The minimum direct gap of SiO2 (rutile) should come to 5.00 eV, within 0.03 eV. The biaxial strain in the (001) plane that achieves this is sought with PBE in CP2K. The available settings are -2, -1, 0, +1 and +2 %, and nothing in between can be run.

The first run, at 0 %, gives 4.94 eV. Below target. A second run at +2 % is needed to see the direction, and it gives 4.67 eV. The last step went the wrong way. Next comes -1 %, on the other side. It gives 5.09 eV. Between -1 % and 0 %, two neighbouring settings, the result passes 5.00 eV. Neither is close enough. 0 % is nearest, with 4.94 eV. By a straight line, the target would be reached at about -0.4 %.